## Finding the biaxial strain in the (100) plane that gives TlCl (Cmcm) a chosen minimum direct gap

We want the biaxial strain in the (100) plane that brings the minimum direct gap of TlCl (Cmcm) to 4.077 eV, to within 0.006 eV. Calculations with GLLB-SC in GPAW are used to find it. The relaxation of the structures was carried out with PBEsol, before the calculations reported here. In this workflow the setting can take the values -0.5, 0, +0.5 and +1 % and nothing in between.

The first run, at 0 %, gives 4.016 eV.

This is below the target, and one run does not show which way to go, so a second run is made at +0.5 %. It gives 4.036 eV.

Still short of the target after a step in the right direction, we go on to +1 %. The result is 4.075 eV.

The result is within the tolerance, which ends the search.

Here is the full list of runs, kept in the same order as they were made.

<table>
<tr><th>strain (%)</th><th>minimum direct gap (eV)</th></tr>
<tr><td>0</td><td>4.016</td></tr>
<tr><td>0.5</td><td>4.036</td></tr>
<tr><td>1</td><td>4.075</td></tr>
</table>